To find which of 13 crystals of space group Cm reaches a formation energy of -0.4457 eV/atom, to within 0.1000 eV/atom, the candidates go through PBE calculations in VASP one at a time.

Earlier calculations supply one number per candidate, the mean nearest-neighbour distance:

| candidate | mean nearest-neighbour distance (Å) |
|---|---|
| Zr2TiPb3O9 | 2.08 |
| IrTeSe | 2.56 |
| Al3In2As3P2 | 2.45 |
| InB5Sb5As | 2.28 |
| Ga4InSb2As3 | 2.55 |
| Zn4CdO5 | 2.02 |
| Al5Ni2Cu2Ir | 2.46 |
| ZnCdCu4O6 | 1.97 |
| Y2GeSnO7 | 1.92 |
| AlGa5Sb3P3 | 2.47 |
| Sc5InN6 | 2.15 |
| Ge3Sn5Pb2 | 2.70 |
| Si7GeSn3C3 | 2.11 |

Among crystals of space group Cm, a larger mean nearest-neighbour distance has mostly gone with a higher formation energy in earlier results, and the search uses this to pick candidates. For Ge3Sn5Pb2, the first candidate, the result is 0.1061 eV/atom. The value is above the target, so the next choice is Ga4InSb2As3, with a smaller mean nearest-neighbour distance of 2.55 Å, and it gives -0.2363 eV/atom. The last two results, taken along a straight line, suggest a mean nearest-neighbour distance of about 2.46 Å. Among the remaining candidates, Al5Ni2Cu2Ir with 2.46 Å lies closest. Its result is -0.4899 eV/atom. After three runs, Al5Ni2Cu2Ir delivers -0.4899 eV/atom, which meets the target of -0.4457 eV/atom.